Search over share of V replaced by Ta for a chosen formation energy of TiV3O8 (P2/m)

The formation energy of TiV3O8 (P2/m) depends on the share of V replaced by Ta. The aim is a value of −2.729 eV/atom, within 0.010 eV/atom. The runs use PBEsol in VASP. Calculations are available only at 0, 33.3, 66.7 and 100 %.

The first run is at 66.7 %. It gives −2.817 eV/atom. This value is too low. One run does not show which way to go. A second run is therefore made at 0 %. It gives −2.623 eV/atom. The straight line through the last two points gives 36 %. The nearest possible setting is 33.3 %. There the value is −2.724 eV/atom. The target of −2.729 eV/atom is reached within the tolerance. The search ends after three runs.